From 9 crystals of space group Pmm2 that contain arsenic, find one with a longitudinal speed of sound of 5.20 km/s, to within 0.06 km/s. Candidates are calculated singly with SevenNet-0 in SevenNet. Known volumes per atom of the candidates, from earlier calculations, are listed below.

| candidate | volume per atom (Å³) |
|---|---|
| GaAl3As4 | 23.57 |
| Al5InAs6 | 24.41 |
| Al5BAs6 | 21.78 |
| Ta3Nb3As2P4 | 16.75 |
| GaB3As4 | 15.85 |
| CaMgAsCl | 25.24 |
| In2AsP | 27.86 |
| CaMgAsBr | 32.87 |
| GaIn3As4 | 28.12 |

Guide for the choice: in earlier results for crystals of space group Pmm2 that contain arsenic, the longitudinal speed of sound is mostly lower where the volume per atom is larger. Starting with Al5BAs6, the result is 5.53 km/s. The result lies above the target, so Al5InAs6, whose volume per atom is larger at 24.41 Å³, is tried. It gives 5.05 km/s. A straight line through the last two results puts the target at a volume per atom of about 23.59 Å³. Of the crystals left, GaAl3As4 comes nearest (23.57 Å³) and gives 5.23 km/s. This is the crystal that was looked for, so the search ends here.